Crystals that contain magnesium with a chosen minimum direct gap

The task is to find, among 10 crystals that contain magnesium, one with a minimum direct gap of 1.7 eV, within 0.1 eV. Candidates are calculated one by one with PBEsol in VASP 6.6.1.

The mean atomic mass of each candidate is already known:

\begin{tabular}{lrr}
\hline
candidate & structure & mean atomic mass (u) \\
\hline
MgCd3S4 & R3m & 61.22 \\
MgGaInO4 & Imma & 38.98 \\
Mg4Te2SeS & Amm2 & 57.93 \\
Mg7ZnO8 & P2/m & 22.72 \\
MgHfAl2O6 & I-42m & 35.28 \\
Mg2NF & I4\_1/amd & 20.40 \\
LiMgSb & half-Heusler & 51.00 \\
MgCd3HgS5 & R3m & 72.24 \\
LaMgAlO4 & I4mm & 36.31 \\
MgZn7Se8 & Pm & 69.61 \\
\hline
\end{tabular}

Earlier data on crystals that contain magnesium help here. Those with a higher mean atomic mass tend to have a smaller minimum direct gap. So the mean atomic mass points to the next candidate.

The first candidate is MgCd3S4. Its minimum direct gap comes out at 1.3 eV. The result is below the target. So the next pick is LiMgSb, with a lower mean atomic mass of 51.00 u. It gives 1.7 eV. The result is within the tolerance. The search ends with this crystal.